How to screen crystals with the spinel structure for a target minimum direct gap

This search goes through 12 crystals with the spinel structure to find one with a minimum direct gap of 5.08 eV, within 0.20 eV. The minimum direct gap is calculated with r2SCAN in VASP, one candidate at a time.

Since the mean nearest-neighbour distance of each candidate was calculated earlier, we can list it right away:

```
candidate	mean nearest-neighbour distance (Å)
HgAl2Se4	2.5834
MgAl2O4	1.9194
Mg2SnO4	2.0019
Mg2SiO4	1.7777
Ga2CdS4	2.4765
CaCo2O4	1.9712
MgIr2O4	2.0461
CdAl2O4	1.9646
K2MoO4	2.0454
ZnRh2O4	2.0106
Ag2MoO4	1.9770
Mg2GeO4	1.8640
```

Earlier results for crystals with the spinel structure show that those with a larger mean nearest-neighbour distance mostly have a smaller minimum direct gap. We can use this to guide the choice. To start, we calculate HgAl2Se4 and obtain 0.93 eV. Because the result is too low, we choose K2MoO4, whose mean nearest-neighbour distance of 2.0454 Å is smaller. Its result is 5.03 eV. This is the crystal we were looking for, so the search is finished.